The search covers 12 crystals of three elements. The target is a minimum direct gap of 2.677 eV with a tolerance of 0.200 eV, and each candidate is calculated singly with HSE06 in VASP 6.6.1. The crystal structures were relaxed beforehand with r2SCAN.

The candidates and their known mean atomic masses are listed below.

```
candidate,structure,mean atomic mass (u)
Tl3Cu5O4,C2,83
ZnHg2Te3,Imm2,142
SrZrO3,cubic perovskite,45
MgTiSe3,Cm,62
TiSi3O8,Pmmm,22
BaAgF3,cubic perovskite,60
KZn4As3,P4/mmm,66
HfRuTe,half-Heusler,136
B5SbAs4,R3m,48
GaAl3N4,P-43m,26
Li2SnO3,Cmc2_1,30
Ca2SnO4,Imma,38
```

For crystals of three elements, the minimum direct gap has mostly decreased as the mean atomic mass increased in earlier results. The choice of the next candidate follows this pattern.

The search starts with HfRuTe, which gives 0.787 eV.

Since the result is too low, a candidate with a lower mean atomic mass is chosen. Tl3Cu5O4 has a mean atomic mass of 83 u and gives 1.615 eV.

The target lies above this value. The next crystal should have a lower mean atomic mass, and MgTiSe3, at 62 u, is chosen. Its result is 0.504 eV.

Contrary to the expected trend, MgTiSe3 takes the value further from the target. This shows that the mean atomic mass is not the only factor. The search continues. Since the result is too low, a candidate with a lower mean atomic mass is chosen. TiSi3O8 has a mean atomic mass of 22 u and gives 2.709 eV.

With 2.709 eV, TiSi3O8 meets the target. The search ended after four runs.